The goal is a density of 3.111 g/cm³ for BP (zinc blende), within 0.007 g/cm³. The setting varied is the pressure. Calculations use LDA in Quantum ESPRESSO 7.5. Only the settings 0, 2, 4, 6 and 8 GPa are available for runs.

The first run is at 0 GPa. It gives 3.079 g/cm³. The value so far is too low. Since pressure raises the density, the next setting is taken from the side this points to. That setting is 4 GPa. It gives 3.147 g/cm³.

A straight line through the last two runs reaches the target at about 1.9 GPa. The nearest available setting is 2 GPa. The run at 2 GPa gives 3.114 g/cm³. The run at 2 GPa gives 3.114 g/cm³. This meets the target of 3.111 g/cm³. The search took three runs.